Selecting from crystals of space group P4/mmm by mean nearest-neighbour distance

Target: mean nearest-neighbour distance of 2.2197 Å ± 0.0400 Å among 12 crystals of space group P4/mmm. Candidates are calculated one by one with r2SCAN in VASP 6.6.1.

The table lists the mean atomic mass, known beforehand, for each candidate.

```
candidate   mean atomic mass (u)
W3MoO12                       52
LaMgNO                        48
Ca2ZrTiO6                     32
SnPb3S4                      109
ZnAgH2                        44
TiAl5CoW                      53
AlGa                          48
InBi2BrO4                     85
CaYAsS                        59
CdSb                         117
Mg2ZnCdO4                     36
Ba3ZrSn2O9                    59
```

The choice of candidates follows a trend seen earlier for crystals of space group P4/mmm. Those with a higher mean atomic mass mostly have a larger mean nearest-neighbour distance.

The first candidate is CaYAsS. Its mean nearest-neighbour distance comes out as 2.8829 Å. Too high, so a crystal with a lower mean atomic mass is next: Ca2ZrTiO6 (mean atomic mass 32 u). It gives 2.1133 Å. A straight line through the last two results puts the target at a mean atomic mass of about 36 u. Nearest remaining: Mg2ZnCdO4 (36 u), which gives 2.2014 Å. The result is close enough to 2.2197 Å, and the search ends with this crystal.